Which of 12 crystals that contain zinc has a band gap of 1.3 eV, within 0.1 eV? Band gap is calculated one candidate at a time with HSE06 in the unnamed code. Geometries come from an earlier relaxation with PBEsol.

Each candidate with its known mean atomic mass:

```
candidate,mean atomic mass (u)
ZnSn2H6 (I4/mmm),34
ZnS (R3m),49
MgZn4S5 (R3m),45
ScZn2Te3Cl (P-6m2),85
ZnCdSe2 (P3m1),84
ZnSiSbP (I2_12_12_1),62
MgZnO2 (P3m1),30
MnZn2S3 (I-4m2),47
Mg5ZnO6 (Cm),24
ZnCd3SeS3 (R3m),72
Zn2Hg2TeSe2S (R3m),106
Zn4Hg2Te3Se3 (P3m1),107
```

The choice is guided by earlier results for crystals that contain zinc: where the mean atomic mass is higher, the band gap is mostly smaller.

1. The first candidate, ZnSn2H6, gives 0.0 eV.
2. The result is too low, so Mg5ZnO6 follows, its mean atomic mass lower at 24 u. Result 4.4 eV.
3. The last two results, joined by a straight line, reach the target at a mean atomic mass of approximately 31 u. The next candidate is therefore MgZnO2 (30 u), giving 3.4 eV.

The search stops here. Judging by the results so far and the rule that guided the search, the wanted crystal has a mean atomic mass between 30 u and 34 u. None of the candidates not yet tried is in that range. The closest so far is ZnSn2H6, with 0.0 eV.